Among 15 crystals that contain niobium, we search for one with a degree of spin polarisation near the Fermi level of 10 % within 1 %. Candidates are computed one by one using PBE+D3(BJ) in VASP. Each candidate's mean atomic mass, available beforehand, is tabulated below.

```
candidate   structure  mean atomic mass (u)
HfNbVS6          P3m1                  57.2
NbFeTe3        P2_1/m                 106.3
NbCrS4             Cm                  45.5
NbMnS4          P-6m2                  46.0
NbVTe4          P-6m2                 109.0
NbReSe3S         P3m1                  91.3
NbVAs2Br2          Cm                  75.6
NbFeS4           P3m1                  46.2
NbVS4              Pm                  45.3
NbVTeS3          P3m1                  61.3
NbReTe2Se2       P3m1                 115.4
NbVSe4           P2/m                  76.6
NbVSe2S2        P-6m2                  61.0
NbReS4          P-6m2                  67.9
NbFeAs2Cl2      P-6m2                  61.6
```

Within crystals that contain niobium, previous results link a higher mean atomic mass mostly to a lower degree of spin polarisation near the Fermi level. The next candidate is chosen with this in mind. For NbVS4, the first candidate, the calculated degree of spin polarisation near the Fermi level is 35 %. Next is NbReSe3S, whose mean atomic mass of 91.3 u is higher. Its result is 7 %. A lower mean atomic mass is needed, and NbVAs2Br2 (75.6 u) is calculated next, returning 32 %. Since the value is too high, NbVSe4 is tried next, having a higher mean atomic mass of 76.6 u. It yields 10 %. The result matches the target of 10 %, so this crystal is the one sought.